At what biaxial strain in the (0001) plane does YCuO2 (R-3m) have a band gap of 2.526 eV, within 0.008 eV? Calculations with PBEsol in VASP answer this. Runs exist for 0, +0.8, +1.6 and +2.4 % only.

Starting at 0 % yields 2.622 eV. Too high a value at the very first setting, which lies at one end of the range, leaves settings on one side only. Of these, +1.6 % is tried next and gives 2.526 eV. With that, the result lies within the tolerance, and the search stops after two runs.